## Strain normal to the plane of Al2O3 (C2/m) and the biaxial strain in the (001) plane required for a given value

Calculations with revPBE+D3(BJ) in CP2K are carried out at several values of the biaxial strain in the (001) plane until the strain normal to the plane of Al2O3 (C2/m) lies within 0.1 % of 0.6 %. Results can be obtained at -2, -1, +1 and +2 % and at no other setting.

The initial run is made at -2 % and gives 1.2 %. Given that a crystal that is stretched in a plane usually gets thinner across it, a value that is too high points towards +1 %. The run at that setting gives -0.5 %.

A straight line through the last two runs reaches the target at about -0.9 %. The nearest available setting, -1 %, gives 0.6 %. This falls within the tolerance of the target, so the search ends.

For reference, the runs are set out below in the order in which they were made.

<table>
<tr><th>strain (%)</th><th>normal strain (%)</th></tr>
<tr><td>-2</td><td>1.2</td></tr>
<tr><td>1</td><td>-0.5</td></tr>
<tr><td>-1</td><td>0.6</td></tr>
</table>